For Ti4AlCdC2 (P-6m2), the aim is to find the biaxial strain in the (10-10) plane at which the density comes to 5.254 g/cm³ within 0.010 g/cm³. Calculations with PBEsol, carried out in VASP 6.6.1, settle the matter. The calculations, however, can be carried out only at the settings -1.6, -0.8, 0, +0.8 and +1.6 %, and the answer must therefore be sought among these values.

The first run, at 0 %, gives 5.225 g/cm³. It is known that stretching a crystal usually lowers its density. With the current value too low, this fixes the side on which the search must continue, and the run with -0.8 % returned 5.289 g/cm³. No available setting gives a result within the tolerance. The target 5.254 g/cm³ falls between the results for the neighbouring settings -0.8 % and 0 %, yet both remain too far from it. Of these, 0 % comes closest, at 5.225 g/cm³. Interpolating linearly between them, the target would be reached near -0.36 %.